Among 12 crystals that contain silver, one with a density of 9.8 g/cm³ is wanted, to within 0.2 g/cm³. The density is obtained for each candidate in turn with PET-MAD-S 1.6, using UPET. For every candidate, the mean atomic mass is known in advance:

```
candidate   structure  mean atomic mass (u)
NaAgBr2        P4/mmm                    73
InCuAg2          Pmm2                    99
LiAgCl3           R3c                    44
AgSiF6            P-1                    31
Ga2Ag          P4/mmm                    82
BaAg4SbP          R3m                   103
InAg9SnBi        P3m1                   118
BaGaAg2          R-3m                   106
CdAg            P-3m1                   110
AlAg             Cmmm                    67
Li2CuAgF4       P-6m2                    33
NaSc2AgSe4     P4/mmm                    67
```

In earlier results for crystals that contain silver, a higher density was mostly found where the mean atomic mass was higher. This relation, limited to crystals that contain silver, is used to select candidates. First, LiAgCl3 is calculated, giving a density of 3.5 g/cm³. This is too low, so the next candidate has a higher mean atomic mass: InAg9SnBi, with 118 u. It gives 10.1 g/cm³. The last two results, taken on a straight line, point to a mean atomic mass of about 115 u. Of those still untried, CdAg (110 u) lies closest, and it gives 9.7 g/cm³. The crystal sought has therefore been found, after three runs.